Which of the crystals of two elements has the wanted density

A density of 4.76 g/cm³, within 0.20 g/cm³, is wanted from one of 11 crystals of two elements. Calculations with PBE+D3(BJ) in the unnamed plane-wave code test the candidates one after another.

The table gives the known mean atomic mass of each candidate.

| candidate | mean atomic mass (u) |
|---|---|
| SiSe2 (Ibam) | 62.0 |
| WTe2 (Pmn2_1) | 146.3 |
| SiO2 (I-42d) | 20.0 |
| CrF2 (P2_1/c) | 30.0 |
| NbBr4 (C2/m) | 82.5 |
| ZrSe3 (P2_1/m) | 82.0 |
| Te11Se (C2) | 123.5 |
| CdTe5 (Pmna) | 125.1 |
| InTe (C2/m) | 121.2 |
| YCl3 (C2/m) | 48.8 |
| S3O4 (Pmmm) | 22.9 |

In crystals of two elements, a higher mean atomic mass tends to come with a higher density. Earlier results show this, and it steers the next pick. First comes CrF2, with a result of 3.76 g/cm³. This lies below the target. We move to a higher mean atomic mass and pick YCl3 (48.8 u). It gives 2.68 g/cm³. YCl3 breaks the rule, since its result moved away from the target. The mean atomic mass alone does not decide. We continue. Since the value is too low, the next candidate has a higher mean atomic mass. That is NbBr4, with 82.5 u. Its result is 4.77 g/cm³. The target was 4.76 g/cm³, and this crystal meets it. We stop after three runs.